This memo reports a search for the share of Si replaced by Al at which Si (C2/m) has a distance to the site's neighbours of 2.4541 Å, to within 0.0010 Å. All runs use PET-OMat-S in UPET 0.3.1. Runs are available only at 0, 2.08, 3.12 and 6.25 %.

A first calculation at 0 % returns 2.3757 Å. Too low at the extreme setting means every candidate left lies on one side of it. The next run uses 3.12 % and returns 2.4516 Å. Not far enough yet. At 6.25 %, one step further, the result is 2.4542 Å. That is within tolerance of the target, so the search stops here.